We go through 12 crystals of three elements one at a time, computing the formation energy with r2SCAN in VASP, until one lands within 0.100 eV/atom of −2.926 eV/atom.

The table lists the mean nearest-neighbour distance of every candidate, taken from earlier calculations.

```
candidate     structure  mean nearest-neighbour distance (Å)
NaAsF6              R-3                                1.810
Al2NiRu          P4/mmm                                2.539
In6FeOs          Pmn2_1                                2.626
Hf2WC3           I4/mmm                                2.221
Cd4Sb2Se          P-6m2                                2.735
Ag2SO4             Fddd                                1.733
ScBC           P6_3/mmc                                1.951
LiZnN      half-Heusler                                2.108
MgMn6Ge6         P6/mmm                                2.550
AlPO4            P6_422                                1.554
Ge3SeS2           P-3m1                                2.722
TiGa5Cu2         I4/mmm                                2.618
```

The choice follows a trend from earlier results: in crystals of three elements, the mean nearest-neighbour distance and formation energy mostly rise together, so a larger mean nearest-neighbour distance points to a higher formation energy.

TiGa5Cu2 goes first, with a formation energy of −0.183 eV/atom. Too high. We pick AlPO4 with a smaller mean nearest-neighbour distance of 1.554 Å and obtain −2.916 eV/atom. That matches −2.926 eV/atom, and the search ends with this crystal after two runs.